The task for Ag (fcc) is to find the isotropic strain that brings its pressure to 8.2 GPa, within 1.0 GPa, using PBEsol calculations in the unnamed plane-wave code. Runs can be done at -3, -2.5, -2, -1.5, -1, -0.5, +0.5, +1, +1.5, +2, +2.5 and +3 % only.

A first run is made at +2 % and gives -6.0 GPa. With the value too low and the fact that compressing the lattice raises the pressure, -0.5 % is the next setting to run. It yields 1.9 GPa. Fitting a straight line to the last pair of runs points to about -2.49 %. At -2.5 %, the nearest setting on offer, the result is 11.2 GPa. A straight line through the last two runs reaches the target near -1.85 %. The nearest available setting is -2 %, which gives 8.6 GPa. This meets the tolerance. Search finished.